The question here is at which biaxial strain in the (001) plane the density of AlGa5P2N4 (Cm) reaches 4.85 g/cm³, within 0.01 g/cm³. I answered it with PBE calculations in VASP. I should say that runs are possible at -2, -1, 0, +1 and +2 % and at nothing in between.

The first run, at +1 %, gave 4.73 g/cm³.
Up to now the value is too low. It is known that stretching a crystal usually lowers its density. Following that, the search moves on to 0 %, where the result is 4.79 g/cm³.
A straight line through the last two runs reaches the target at about -1.0 %. The nearest setting available is -1 %, which gave 4.85 g/cm³.
This result is close enough to 4.85 g/cm³, so no further runs are needed. The search took three runs in total.